### Search over strain along [0001] under uniaxial stress for a target volume per atom of Ag6AsPS6 (R3)

For Ag6AsPS6 (R3), the question was at which strain along [0001] under uniaxial stress its volume per atom would equal 21.39 Å³, within 0.01 Å³. It was answered with r2SCAN calculations run in VASP 6.6.1. Runs were possible only at -1.2, 0, +1.2 and +2.4 %.

The starting point was +1.2 %, where the value came out as 21.49 Å³. The value so far was too high. Since stretching a crystal usually gives it more volume, the next run used 0 %, which gave 21.41 Å³.

The last step went the right way but not far enough, so the next run was at -1.2 %, further on. It gave 21.35 Å³. Since -1.2 % and 0 % are neighbouring settings and their results enclosed 21.39 Å³, no further runs were possible. Neither was within the tolerance. The closest value, 21.41 Å³, came from 0 %, and a straight line between the two results reached the target at about -0.4 %.